### Determination of the biaxial strain in the (001) plane at which TiN (rock salt) attains a specified in-plane stress

The aim is to find the biaxial strain in the (001) plane at which TiN (rock salt) has an in-plane stress of 9.940 GPa, to within 2.000 GPa. Calculations were performed with optB86b-vdW using VASP. Calculations are available only at the following settings: -3, -1.5, +1.5 and +3 %.

A first calculation at +3 % gives 17.195 GPa. As more stretching needs more tensile stress, and the value obtained so far was too high, the search continued with +1.5 %. The result was 9.592 GPa. This is within the tolerance, and the search ends here. Between the calculated points, the value of 9.940 GPa itself corresponds to approximately +1.57 %.